### Progress on finding the pressure that gives CdHgS2 (P3m1) the wanted lattice parameter c

Our aim was to locate the pressure at which CdHgS2 (P3m1) has a lattice parameter c of 6.690 Å, allowing a deviation of 0.009 Å, and we did this through a series of Stillinger-Weber calculations in LAMMPS. Our runs are restricted to 0, 2, 4 and 6 GPa, which means any answer must come from among these points.

The first run, at 0 GPa, gave 6.754 Å. The value obtained so far was too high, and since pressure usually shortens the lattice parameters, the search moved to 4 GPa, which gave 6.629 Å. Following a straight line through the previous two results, we expected to meet the target at about 2.0 GPa. The closest available setting, 2 GPa, gave 6.689 Å. That is close enough to the target of 6.690 Å, and no further runs were needed.